**Screening films with (110) faces for a target electron affinity**

HSE06@PBE calculations in GPAW, done one candidate at a time, are used to find which of 12 films with (110) faces has an electron affinity within 0.10 eV of 2.92 eV. The crystal structures used here had been relaxed beforehand with LDA. The table below gives the band gap for each candidate, taken from earlier calculations.

| candidate | crystal structure | film | band gap (eV) |
|---|---|---|---|
| CsCl(110) | CsCl type | 16.8 Å | 5.743 |
| AgInTe2(110) | I-42d | 9.0 Å | 1.804 |
| ZnTe(110) | zinc blende | 8.5 Å | 2.720 |
| MgO(110) | zinc blende | 9.6 Å | 4.608 |
| Si2N2O(110) | – | 14 Å, N at the surface | 5.284 |
| CdTe(110) | zinc blende | 13.6 Å | 2.017 |
| GaSb(110) | zinc blende | 17.1 Å | 0.993 |
| PbSe(110) | rock salt | 17.4 Å | 0.965 |
| MgCd3O4(110) | – | 14 Å, Mg at the surface | 1.478 |
| RbKNa2H4(110) | – | 10 Å, Rb at the surface | 3.230 |
| KNa2AgH4(110) | – | 10 Å, Ag at the surface | 2.189 |
| Ta2O5(110) | Cmmm | 3.7 Å | 4.740 |

Among films with (110) faces, a larger band gap has mostly gone with a smaller electron affinity in earlier results. This guides which candidate to try next.

Starting with GaSb(110), we obtain 3.72 eV. The result lies above the target, so we pick CdTe(110), whose band gap of 2.017 eV is larger. Its result is 3.59 eV. The value is too high. ZnTe(110), whose band gap is larger at 2.720 eV, comes next and gives 2.87 eV. This matches the target of 2.92 eV within the tolerance, so this crystal is the one we were looking for, found after three runs.